Choosing the biaxial strain in the (001) plane at which Y2Ru2O7 (Fd-3m) attains a required volume per atom

We want the biaxial strain in the (001) plane at which Y2Ru2O7 (Fd-3m) has a volume per atom of 11.53 Å³, within 0.02 Å³. To find it, runs are made with r2SCAN in VASP. The choice of settings is limited to -3, -2, -1 and 0 %, and no further values can be calculated.

At 0 %, the starting point, the result is 11.93 Å³. The current value is too high. It is known that stretching a crystal usually gives it more volume, so the appropriate next step is -2 %, for which the value is 11.66 Å³.

The last two points, joined by a straight line, reach the target at about -3.0 %. The closest available setting, -3 %, gives 11.52 Å³. The result falls within the tolerance, so no further runs are needed. In all, three runs were made.